# Finding the strain along [001] under uniaxial stress at which FeCo2Pt (Cm) has the desired volume per atom

This search concerns FeCo2Pt (Cm): which strain along [001] under uniaxial stress brings its volume per atom to 12.447 Å³, within 0.010 Å³? Each run is a calculation with SevenNet-l3i5 in SevenNet 0.13.0. Calculations are possible at -1.5, -0.75, 0, +0.75 and +1.5 % and at no other settings.

At -1.5 %, the first calculation yields 12.252 Å³. As stretching a crystal usually gives it more volume, and the present result is too low, the setting 0 % lies on the appropriate side. Its run gives 12.342 Å³. By a linear estimate from the last two runs, the target lies near +1.75 %. The closest available setting, +1.5 %, gives 12.445 Å³. This agrees with the target of 12.447 Å³ within the tolerance. The search stops.